The question here is which of 14 crystals that contain zirconium has a volume per atom of 14.0 Å³, within 0.4 Å³. The volume per atom is calculated with MACE-MPA-0 in MACE, for one candidate at a time.

What is known in advance is the mean atomic mass of each candidate, set out below.

```
candidate      structure  mean atomic mass (u)
Zr2HfN3             Pmmn                 67.16
ZrHf3O8             Amm2                 62.89
ZrSnPb2O6           P4mm                 72.03
Zr2Hf4C3N3            Cm                 81.21
Sr2ZrHfO6           Amm2                 54.09
Zr2TiNbSi4            Pm                 54.45
Zr2TiVN4            P4mm                 42.16
Ba3ZrTi2O9         P-3m1                 49.53
ZrTeO       half-Heusler                 78.27
ZrSi7C8             P3m1                 23.99
SrCaZr2O6          I-42m                 40.61
ZrGeSb            P4/nmm                 95.20
ZrHf2SiO8          I-42m                 50.36
Zr2HfTiS8          P-4m2                 55.44
```

In earlier results for crystals that contain zirconium, the mean atomic mass and the volume per atom have mostly risen together, so that a higher mean atomic mass points to a larger volume per atom. This serves as a guide for the search.

1. For the first candidate, Zr2TiVN4, the volume per atom is found to be 11.0 Å³.
2. Since the result falls short of the target, we turn to a higher mean atomic mass and take Zr2TiNbSi4, with 54.45 u, which gives 16.4 Å³.
3. On a linear estimate from the last two results, the target corresponds to a mean atomic mass of roughly 48.99 u. The closest remaining candidate is Ba3ZrTi2O9, at 49.53 u, which yields 13.8 Å³.

This is the crystal that was sought, and the search ends here.